The lattice parameter b of Hf4CN2 (Cmme) depends on the pressure, and the task is to find the setting at which it equals 9.020 Å within 0.006 Å. All calculations use r2SCAN in VASP 6.6.1. It should be kept in mind that the runs are restricted to the settings 0, 2.5, 5 and 10 GPa.

At 0 GPa, the first run gives a value of 9.142 Å. So far the value is too high. Since pressure usually shortens the lattice parameters, the next setting should lie on the side that corrects this, and 5 GPa was chosen. It gave 9.078 Å. Drawing a straight line through the last two runs places the target near 9.5 GPa. The closest setting that can be used is 10 GPa, and there the result is 9.019 Å. This is close enough to the target to end the search, which took three runs in total.